Which of 11 films with (11-20) faces has an ionisation energy of 5.9 eV, within 0.1 eV? This was determined by calculating the ionisation energy of one candidate at a time in GPAW with PBE0@PBE. All structures were relaxed with PBE before these calculations were carried out.

The following table lists the previously calculated band gap of each candidate.

```
candidate         crystal structure                    film  band gap (eV)
Al2InN3(11-20)                 P3m1                   9.8 Å           2.85
GaInAsP(11-20)                 P3m1                   4.1 Å           3.27
AlIn2AsP2(11-20)               P3m1                   4.2 Å           3.25
TaGaC2(11-20)                   R3m                   3.4 Å           2.33
Ga2AsP(11-20)                   R3m                   8.0 Å           2.49
AlH3(11-20)                    R-3c                  11.2 Å           3.48
NaYS2(11-20)                   R-3m                   8.0 Å           4.35
GaAlSb2(11-20)                 P3m1                   6.6 Å           1.61
MgZnO2(11-20)                  P3m1                   6.6 Å           4.68
LaLuO3(11-20)                     –  8 Å, La at the surface           5.06
MgZnSeS(11-20)                 P3m1                  12.1 Å           4.05
```

The choice was guided by a trend seen in earlier results for films with (11-20) faces: a larger band gap mostly comes with a higher ionisation energy.

A first calculation for GaAlSb2(11-20) yields 5.7 eV. To bring the result up, TaGaC2(11-20) was tried, having a larger band gap of 2.33 eV. It gives 5.0 eV. With TaGaC2(11-20), the value moved away from the target, which the rule of thumb did not predict. Band gap therefore does not account for everything, and more candidates are tried. As the result is below the target, AlH3(11-20) was chosen next for its larger band gap (3.48 eV). This gives 7.7 eV. A straight line through the last two results puts the target at a band gap of about 2.71 eV. Of the remaining candidates, Al2InN3(11-20) comes nearest (2.85 eV), and it gives 6.4 eV. A linear estimate from the last two results places the target near a band gap of 2.61 eV. The closest remaining candidate is Ga2AsP(11-20), at 2.49 eV, which gives 5.9 eV. With the target of 5.9 eV matched within tolerance, the search ends at this crystal after five runs.